### Determination of the biaxial strain in its plane yielding a specified band gap for BiSbTeSe2 (single layer)

The question is at which biaxial strain in its plane the band gap of BiSbTeSe2 (single layer) comes to 0.883 eV, within 0.010 eV. It was answered by calculations with SCAN using GPAW. Prior to these calculations, the structures were relaxed with r2SCAN. Results can be obtained at -2, -1, 0, +1 and +2 %, and at no other settings.

The search was begun at 0 %, where 0.951 eV was obtained. The result exceeds the target. Since one run cannot indicate the direction, a further run was made at -2 %, which yielded 1.068 eV. According to a straight line through the two latest results, the target lies at about +1.2 %. At +1 %, the nearest possible setting, 0.890 eV was obtained. With this, the target was reached to within the tolerance after three runs in total.